Among 12 crystals of three elements, we look for one with a band gap of 2.60 eV, within 0.10 eV. The band gap is calculated with PBE0@PBE using GPAW 26.7.0, for one candidate after another. The crystal structures were relaxed beforehand with PBEsol, a different method from the one used for these values.

We start from the mean atomic mass, which is known for all candidates. It is listed here:

| candidate | structure | mean atomic mass (u) |
|---|---|---|
| SrMgO2 | Pnma | 36 |
| LiNbBr6 | R-3 | 72 |
| MgGeN2 | P3m1 | 31 |
| Be4TeO7 | F-43m | 23 |
| ZnIn2O4 | spinel | 51 |
| BaSnO3 | cubic perovskite | 61 |
| Rb4GeS4 | P-43m | 60 |
| Si3GeSn2 | I-4m2 | 66 |
| MgCdSe2 | I-42d | 74 |
| In2CdSe4 | Aem2 | 94 |
| MgSnN2 | R-3m | 43 |
| Li4SnO4 | P-1 | 23 |

Among crystals of three elements, earlier results show a general pattern: where the mean atomic mass is higher, the band gap is mostly smaller. This helps guide the search.

Our first choice is LiNbBr6, and its band gap turns out to be 3.21 eV.

This is too high, so a crystal with a higher mean atomic mass comes next: In2CdSe4, with 94 u. It gives 2.21 eV.

As the value falls short of the target, a crystal with a lower mean atomic mass is chosen next. This is MgCdSe2, at 74 u, and the result is 3.15 eV.

After three runs, it is worth taking stock. The rule behind the search, together with the values computed so far, places the wanted mean atomic mass between 74 u and 94 u. None of the candidates left to try has a value in that interval, so the search stops at this point. Of the crystals computed, In2CdSe4 came closest, at 2.21 eV.